For Ga3AlAs4 (Pmm2), we look for the biaxial strain in the (100) plane that gives a maximum zone-centre phonon frequency without LO shift of 350.8 cm⁻¹ within 1.0 cm⁻¹. Each run is a calculation with PBEsol in GPAW. The setup permits calculations at -2, -1, 0, +1 and +2 %, and no other values can be chosen.

A first calculation is made at 0 %. The result is 362.1 cm⁻¹. This lies above the target. A second run at -2 % is needed to establish the direction, and it gives 373.3 cm⁻¹. From the last two runs, a linear estimate gives about +2.0 %. The next run is made at +2 %, the setting closest to it, with the result 350.2 cm⁻¹. With this value the target of 350.8 cm⁻¹ is met within the tolerance, and the search is finished.

For reference, the following table summarises every run in the sequence in which it was performed.

| strain (%) | max. phonon at Γ, no LO shift (cm⁻¹) |
|---|---|
| 0 | 362.1 |
| -2 | 373.3 |
| 2 | 350.2 |